HfB2 (P6/mmm): vary pressure until the lattice parameter c is 3.4157 Å (tolerance 0.0040 Å). Calculated with PBEsol using Quantum ESPRESSO 7.5. Runs are available only at 0, 4, 8, 12 and 16 GPa.

Start at 0 GPa. Result: 3.4523 Å. Because pressure usually shortens the lattice parameters, a value that is too high calls for a step toward 4 GPa. Run at 4 GPa: 3.4327 Å. Estimate by straight line: 7.5 GPa. Next run at 8 GPa: 3.4147 Å. That meets the tolerance. No further runs needed.